**Search among crystals of space group R3m for a crystal with a given density**

The aim is to find, among 11 crystals of space group R3m, a crystal whose density is within 0.20 g/cm³ of 3.92 g/cm³. Each candidate is calculated in turn with PBE in the unnamed plane-wave code.

For all candidates, the mean atomic mass is known beforehand and listed below.

\begin{tabular}{lr}
\hline
candidate & mean atomic mass (u) \\
\hline
Zr2Si3Ge3C2 & 51 \\
Al2SbAs & 63 \\
SrCaNCl & 44 \\
Ga2In2Sb3N & 94 \\
LuTlTeSe & 146 \\
Ga4InBi5 & 144 \\
Fe2Co2Ni2PdPt & 81 \\
K2HN & 23 \\
Lu2YAlN4 & 65 \\
GaIn3As2P2 & 78 \\
AlInAsP & 62 \\
\hline
\end{tabular}

Since earlier results for crystals of space group R3m show that a higher mean atomic mass mostly goes with a higher density, the choice follows this trend.

The search begins with GaIn3As2P2, with a density of 4.90 g/cm³. The value exceeds the target, so Al2SbAs, with a lower mean atomic mass of 63 u, comes next and gives 3.89 g/cm³. The search therefore ends here, with this crystal as the one sought.